This section identifies which of 12 crystals that contain indium has a band gap of 1.73 eV, within 0.10 eV. We calculated candidates one by one with r2SCAN in VASP. The crystal structures had been relaxed beforehand with PBEsol.

For each candidate, the table gives the known mean atomic mass.

<table>
<tr><th>candidate</th><th>structure</th><th>mean atomic mass (u)</th></tr>
<tr><td>In2BAsP2</td><td>I-4m2</td><td>62.89</td></tr>
<tr><td>In4Te</td><td>P-42_1c</td><td>117.38</td></tr>
<tr><td>InAu2SnBi2</td><td>R3m</td><td>174.24</td></tr>
<tr><td>Al2InB3N6</td><td>Cm</td><td>23.77</td></tr>
<tr><td>In8Te3SO8</td><td>P4/mmm</td><td>73.07</td></tr>
<tr><td>InNi2BiO6</td><td>R3</td><td>53.72</td></tr>
<tr><td>ScInCu2O4</td><td>P2/m</td><td>43.86</td></tr>
<tr><td>Ga2In2As3P</td><td>R3m</td><td>78.10</td></tr>
<tr><td>AlIn2Sb3</td><td>P3m1</td><td>103.65</td></tr>
<tr><td>AlGaInAs3</td><td>P3m1</td><td>72.72</td></tr>
<tr><td>Lu2GaInO6</td><td>R3</td><td>63.05</td></tr>
<tr><td>In3Au2Pd</td><td>P3m1</td><td>140.80</td></tr>
</table>

Among crystals that contain indium, a higher mean atomic mass mostly goes with a smaller band gap, according to earlier results. This trend guided the search.

For In8Te3SO8, the first candidate, the band gap is 0.00 eV. The result falls short of the target. Al2InB3N6, with its lower mean atomic mass of 23.77 u, gives 2.88 eV. A straight line through the last two results points to a mean atomic mass near 43.46 u. The nearest candidate left is ScInCu2O4 (43.86 u), and it gives 1.69 eV. The result is within the tolerance, so the search ends with this crystal after three runs.